To identify which of 12 crystals of space group I4_1/amd that contain oxygen had a band gap of 2.05 eV within 0.20 eV, the candidates were calculated individually with r2SCAN in VASP. Values of the formation energy for each candidate were available from earlier calculations and are listed in the following table.

```json
[
  {"candidate": "MgCrO4", "formation energy (eV/atom)": -2.15},
  {"candidate": "HfSiO4", "formation energy (eV/atom)": -3.53},
  {"candidate": "MgCuO2", "formation energy (eV/atom)": -1.83},
  {"candidate": "LiInO2", "formation energy (eV/atom)": -1.99},
  {"candidate": "TaBiO4", "formation energy (eV/atom)": -2.27},
  {"candidate": "LiLuO2", "formation energy (eV/atom)": -3.22},
  {"candidate": "NaBiO2", "formation energy (eV/atom)": -1.45},
  {"candidate": "ThGeO4", "formation energy (eV/atom)": -3.06},
  {"candidate": "TiO2", "formation energy (eV/atom)": -3.37},
  {"candidate": "TaO2", "formation energy (eV/atom)": -2.80},
  {"candidate": "ZrSiO4", "formation energy (eV/atom)": -3.47},
  {"candidate": "BaAu2O2", "formation energy (eV/atom)": -1.31}
]
```

The choice of candidates was guided by earlier results for crystals of space group I4_1/amd that contain oxygen, in which the band gap was mostly smaller where the formation energy was higher. TiO2 was calculated first, and its band gap was found to be 2.49 eV. The value lay above the target, so the search moved to a higher formation energy. For LiLuO2, with −3.22 eV/atom, the calculation gave 4.73 eV. Contrary to the rule of thumb, the calculation for LiLuO2 led away from the target. The formation energy was therefore not a complete guide. Being too high, the result led to the choice of MgCrO4, a crystal with a higher formation energy of −2.15 eV/atom, which yielded 2.09 eV. This result identified the crystal that had been sought, after three runs.